Using PBEsol in VASP, we look for the biaxial strain in the (11-20) plane that brings the volume per atom of Co3Cu (P-3m1) to 10.49 Å³, with a tolerance of 0.02 Å³. The available settings are limited to -1.5, -0.75, 0, +0.75 and +1.5 %.

The first run, at 0 %, gives 10.58 Å³. Our current value is too high, and stretching a crystal usually gives it more volume. The search therefore moves to -1.5 %, which gives 10.40 Å³. The last two runs, joined by a straight line, put the target at roughly -0.75 %. At -0.75 %, the closest setting to that, the result is 10.48 Å³. This lies within the tolerance around the target of 10.49 Å³, and the search stops after three runs.